Our question concerns Al4PtRh (P4/mmm): for which strain along [100] under uniaxial stress is its volume per atom equal to 17.32 Å³, within a tolerance of 0.03 Å³? We answer it by calculation, using VASP with PBEsol. The calculations can be carried out only at the following settings: 0, +1.5, +3 and +4.5 %.

A first calculation is made at 0 %. The result is 16.98 Å³.

The value so far is too low. We know that stretching a crystal usually gives it more volume, so the next setting to try is +3 %. It gives 17.34 Å³.

With this result the target is met within the tolerance. In total the search required two runs.